Which of 11 crystals that contain aluminium has a Young's modulus of 49.94 GPa, within 6.00 GPa? The Young's modulus is calculated for one candidate at a time with MACE-MPA-0 in MACE 0.3.16. For each candidate, the table lists the formation energy obtained in earlier calculations.

```
candidate,structure,formation energy (eV/atom)
Al3In2As2P3,Cm,-0.42
Al2GaBP3N,Amm2,-0.44
MgHf4Al6Au,C2/m,-0.41
Al3InSb3N,R3m,-0.17
AlGa3Sb3As,Cm,-0.20
AlB3P4,P-43m,-0.23
YSc2Al2N5,R3m,-1.50
ZnAlSbSe,R3m,-0.41
AlGa2In2P5,R3m,-0.36
ZnAl3GaCdO8,P-1,-2.32
Sc2AlCo,P4/mmm,-0.42
```

A guide for the search comes from earlier results for crystals that contain aluminium. Within this group, a higher formation energy mostly goes with a lower Young's modulus. Starting with ZnAlSbSe, the calculated Young's modulus is 57.89 GPa. The result lies above the target, which points to a higher formation energy. The next candidate is AlGa2In2P5, with -0.36 eV/atom, and it gives 94.61 GPa. The result for AlGa2In2P5 moved away from the target, against the rule of thumb, so the formation energy is not all that counts. The search continues. Because the last result exceeds the target, Al3InSb3N is taken next for its higher formation energy of -0.17 eV/atom. Its result is 46.64 GPa. The deviation is within the tolerance. The crystal sought has therefore been found after three runs.